## A crystal with the target formation energy among crystals of space group P-3m1

This section describes how I searched 10 crystals of space group P-3m1 for a formation energy of -1.36 eV/atom (within 0.10 eV/atom), computing the formation energy for each candidate in turn with MACE-MPA-0 in MACE.

For reference, the candidates and their mean nearest-neighbour distance, known from earlier calculations, are:

| candidate | mean nearest-neighbour distance (Å) |
|---|---|
| SrCd2P2 | 2.760 |
| EuZn2P2 | 2.562 |
| Mn3CdTe4 | 2.918 |
| Zr2HfO6 | 2.208 |
| ScAlN2 | 2.139 |
| CaZn2Sb2 | 2.820 |
| TiMo3N4 | 2.161 |
| GdMn2Sb2 | 2.792 |
| Ca3HfTi2O9 | 2.075 |
| Sr3Sc2HfO9 | 2.224 |

In earlier results for crystals of space group P-3m1, the ones whose mean nearest-neighbour distance is larger mostly have a formation energy that is higher. This trend, which I apply only within crystals of space group P-3m1, guided the choice.

The formation energy of SrCd2P2, the first candidate, is -0.61 eV/atom. The value is above the target. Moving to a smaller mean nearest-neighbour distance, I calculated EuZn2P2, whose mean nearest-neighbour distance is 2.562 Å, and found -0.75 eV/atom. Because this is too high, I picked Sr3Sc2HfO9 next, with a smaller mean nearest-neighbour distance (2.224 Å). The calculation yields -3.12 eV/atom. Based on the results so far and the rule that guided the search, the crystal I was looking for should have a mean nearest-neighbour distance between 2.224 Å and 2.562 Å. None of the candidates I had not yet tried falls in that range, so I ended the search after three runs. The closest result was that of EuZn2P2, with -0.75 eV/atom.